## Screening crystals of four elements by maximum zone-centre phonon frequency without LO shift

The task is to find, among 12 crystals of four elements, one with a maximum zone-centre phonon frequency without LO shift of 320 cm⁻¹ ± 20 cm⁻¹. Candidates are calculated one by one with PET-OMat-S+D3(BJ) in UPET 0.3.1. Earlier calculations give the bulk modulus for each candidate. They are listed below.

```
candidate          bulk modulus (GPa)
Bi3Sb3Te5Se4 (Cm)                  34
Na2SnTeO6 (R-3)                   140
Al2Ga5InP8 (Cm)                    80
YScAlN3 (P3m1)                    199
Al2GaSbP2 (P3m1)                   68
WMoSe3S (P2_1/m)                   54
In2B3PN4 (Imm2)                   193
SrScGeH (P-6m2)                    54
Ga2In2Se3S (Cm)                    29
LuTlPI (R3m)                       28
Zr2HfSeS5 (P3m1)                   41
YSc3InN5 (Cm)                     184
```

In crystals of four elements, bulk modulus and maximum zone-centre phonon frequency without LO shift mostly rise together, according to earlier results. So a higher bulk modulus points to a higher maximum zone-centre phonon frequency without LO shift. This guides the choice. The first calculation, for Al2Ga5InP8, gives 458 cm⁻¹. The value is too high. So the next pick is Zr2HfSeS5, whose bulk modulus is lower, at 41 GPa. It gives 346 cm⁻¹. Joining the last two results with a straight line gives a target bulk modulus of about 32 GPa. Next is Bi3Sb3Te5Se4, the closest left at 34 GPa. It gives 171 cm⁻¹. Nothing was found in three runs. By the search rule and the results so far, the bulk modulus of the wanted crystal lies between 34 GPa and 41 GPa. No candidate left to try falls there. The closest was Zr2HfSeS5's, 346 cm⁻¹.